**Solution: choosing one of the elemental crystals by its elastic constant C33**

Question: which of these 10 elemental crystals reaches an elastic constant C33 of 54 GPa, within 9 GPa? I answer it by calculating candidates one by one with r2SCAN in GPAW 26.7.0. From earlier calculations, the candidates have the following mean nearest-neighbour distances.

```
candidate	structure	mean nearest-neighbour distance (Å)
In	I4/mmm	3.3014
Cd	R-3m	3.0353
Ti	P6/mmm	2.6976
Al	hcp	2.8118
Si	I4/mmm	2.3460
Ta	P6/mmm	2.7157
Cu	hcp	2.5395
Tl	hcp	3.4099
Zr	P6/mmm	2.9889
Pb	hcp	3.4747
```

Among elemental crystals, a larger mean nearest-neighbour distance has mostly gone with a lower elastic constant C33 in earlier results, and this guides my choice.

1. I start with Ta, whose elastic constant C33 comes out as 452 GPa.
2. To bring the value down I need a larger mean nearest-neighbour distance, so I calculate Tl (3.4099 Å) and find 58 GPa.

This crystal is the answer, and I need no further candidates.